To find which of 11 films that contain gallium has an electron affinity of 3.807 eV within 0.040 eV, we run PBEsol calculations in the unnamed plane-wave code, one candidate at a time. Each candidate's band gap has been calculated before, and the values are gathered here.

```
candidate          crystal structure                     film  band gap (eV)
AlGa3In2N6(10-10)               P31m                   14.8 Å           1.24
AlGa2N3(100)                    Imm2                    4.7 Å           1.37
GaCdSbSe(11-20)                  R3m                   10.8 Å           1.04
GaCuSe2(110)                   I-42d                   13.8 Å           0.82
GaInAsP(010)                      Cm                    6.1 Å           0.36
AlGa3InP5(11-20)                 R3m                    7.8 Å           1.22
GaIn2AsP2(010)                    Cc                    6.2 Å           0.42
GaAlN2(100)                    P-4m2                    7.9 Å           1.81
AlGa3As2P2(010)                   Cm                    3.9 Å           1.71
Ga4InN5(10-10)                     –  14 Å, In at the surface           0.55
AlGaInSb3(100)                  Imm2                   11.1 Å           0.45
```

For films that contain gallium, a larger band gap has mostly gone along with a smaller electron affinity in earlier results. That trend guides which candidate to try. Starting with AlGa2N3(100), the calculation gives 4.111 eV. Too high, so a larger band gap is called for. The next choice is GaAlN2(100), at 1.81 eV, and it yields 3.777 eV. So this crystal is the one sought, found in two runs.